**Crystals of space group C2 screened by band gap**

With r2SCAN in the unnamed code, 13 crystals of space group C2 are calculated one at a time until a band gap within 0.200 eV of 4.656 eV is found. The candidates and their formation energy, as obtained in earlier calculations, are set out below.

| candidate | formation energy (eV/atom) |
|---|---|
| Ta3WSi8 | -0.12 |
| AgAuSn3 | 0.05 |
| ScInSi2O7 | -2.98 |
| YScSi2O7 | -3.48 |
| ScInGe2O7 | -2.30 |
| Nb6Si2CO3 | -0.95 |
| Li4TiCO6 | -2.34 |
| ZnAg2SiSe2S2 | -0.52 |
| In2Cu2Te3S | -0.42 |
| Ti2SiGeO8 | -2.78 |
| Zr2Hf4C5N | -1.29 |
| Sc2TaNbO8 | -3.39 |
| Ti4Ni5SiGe2 | -0.38 |

Earlier results for crystals of space group C2 show that those with a higher formation energy mostly have a smaller band gap. This guides the choice of candidates.

1. The first candidate is In2Cu2Te3S, and its band gap comes out at 0.400 eV.
2. The result falls short of the target. The next candidate therefore has a lower formation energy: Ti2SiGeO8 (-2.78 eV/atom), which gives 4.579 eV.

The result matches the target of 4.656 eV, so this crystal is the one looked for, found after two runs.